We want the biaxial strain in the (001) plane at which Fe7Pd6Pt (P4/mmm) has a density of 10.976 g/cm³, to within 0.004 g/cm³. The runs use EAM in LAMMPS 22 Jul 2025. The available settings are -0.75, 0, +0.75 and +1.5 %. There are no runs at any other setting.

First run, at +0.75 %: 10.911 g/cm³. The value so far is too low. Since stretching a crystal usually lowers its density, the next setting to try is 0 %, on the side that this points to. It gives 10.939 g/cm³. On a straight line through the last two results, the target sits at about -0.99 %. At -0.75 %, the nearest setting, we get 10.977 g/cm³. That is close enough to 10.976 g/cm³, within the tolerance, so the search ends after three runs.